This section looks for a mean nearest-neighbour distance of 2.071 Å among 13 crystals that contain platinum, with a tolerance of 0.020 Å. Calculations use PBEsol in Quantum ESPRESSO and are done one by one. The mean atomic mass of each candidate is already known. It is listed below.

```json
[
  {"candidate": "Ga5PtW2", "structure": "P4/mmm", "mean atomic mass (u)": 113.92},
  {"candidate": "PtBi2", "structure": "I4/mmm", "mean atomic mass (u)": 204.35},
  {"candidate": "PtSi", "structure": "P2_13", "mean atomic mass (u)": 111.58},
  {"candidate": "PtRh5B6", "structure": "R32", "mean atomic mass (u)": 64.54},
  {"candidate": "Fe2Pt", "structure": "P-3m1", "mean atomic mass (u)": 102.26},
  {"candidate": "PtRhW6", "structure": "P4/mmm", "mean atomic mass (u)": 175.13},
  {"candidate": "Pt7Si2Ge2", "structure": "P3m1", "mean atomic mass (u)": 142.45},
  {"candidate": "NiPtGe3", "structure": "P3m1", "mean atomic mass (u)": 94.33},
  {"candidate": "NiCu9Pt2", "structure": "P4/mmm", "mean atomic mass (u)": 85.06},
  {"candidate": "Sc3AuPt2", "structure": "P-3m1", "mean atomic mass (u)": 120.33},
  {"candidate": "NiPtRu2", "structure": "Pmmm", "mean atomic mass (u)": 113.98},
  {"candidate": "PtSnS4", "structure": "P2/m", "mean atomic mass (u)": 73.67},
  {"candidate": "Ni2PdPtRu2Si3", "structure": "Amm2", "mean atomic mass (u)": 78.36}
]
```

Earlier results for crystals that contain platinum show that those with a higher mean atomic mass mostly have a larger mean nearest-neighbour distance. This guides the choice.

The search begins with NiPtGe3. The calculated mean nearest-neighbour distance is 2.471 Å. The result exceeds the target. We move to PtRh5B6, with a lower mean atomic mass of 64.54 u, and get 2.082 Å. This crystal matches the target. No further candidates are needed.